At which biaxial strain in the (0001) plane does the volume per atom of Y2Ni2SiTe (R3m) reach 18.66 Å³, give or take 0.02 Å³? Calculations with LDA in VASP can answer that. Runs are possible at -3, -2, -1 and 0 %, and at no other settings.

We start at 0 % and get 18.83 Å³. With the current value too high, we can use a simple physical fact. Stretching a crystal usually gives it more volume. Following this, the search moves to −2 % and obtains 18.52 Å³. The linear estimate from the last two runs is about −1.1 %. The nearest setting to that is −1 %, and the run there gives 18.66 Å³. With this result inside the tolerance, the search is complete after three runs.